### Finding the share of As replaced by P that gives Al5GaAs6 (Pmm2) a chosen mean nearest-neighbour distance

At which share of As replaced by P does the mean nearest-neighbour distance of Al5GaAs6 (Pmm2) reach 2.383 Å, within 0.002 Å? This section answers the question with PET-OMat-S calculations in UPET 0.3.1. The runs can only be made at the following settings: 0, 16.7, 50, 83.3 and 100 %.

The first run, at 50 %, gives 2.417 Å. We are above the target, but one run cannot tell us the direction. A second run at 0 % gives 2.483 Å. A linear estimate from the last two runs puts the target near 76 %. The nearest setting we can use is 83.3 %. It gives 2.390 Å. That step was in the right direction, but short of the target. A run further on, at 100 %, gives 2.384 Å. That is close enough to 2.383 Å, and no further runs are needed.